Using the unnamed code at the r2SCAN level, we searched for the share of Ga replaced by Al giving Ga2TeS2 (I4_1md) a formation energy of -0.89 eV/atom, within 0.02 eV/atom. Only 0, 25, 50, 75 and 100 % can be used as settings for the runs.

Starting at 0 %, we obtain -0.71 eV/atom.

Starting from an extreme setting gave a value above the target. That leaves only the settings on one side, and 25 % comes next, at -0.80 eV/atom.

The last two points, joined by a straight line, meet the target at about 50 %. We used 50 %, the nearest setting, which gives -0.88 eV/atom.

That is within the tolerance of the target, so the search stops here.